For Ga2TeSe (single layer), the share of Se replaced by S is sought at which the mean nearest-neighbour distance equals 2.479 Å within 0.002 Å. All runs use PET-OMAD-S in UPET. Calculations are available only at the following settings: 0, 33.3, 66.7 and 100 %.

Starting at 0 % yields 2.499 Å.
Too high a value at the very first setting, which lies at one end of the range, leaves settings on one side only. Of these, 66.7 % is tried next and gives 2.472 Å.
Between 0 % and 66.7 % the target must be crossed. At 33.3 %, in that interval, the result is 2.479 Å.
That result meets the target of 2.479 Å within the tolerance, so no further runs are needed.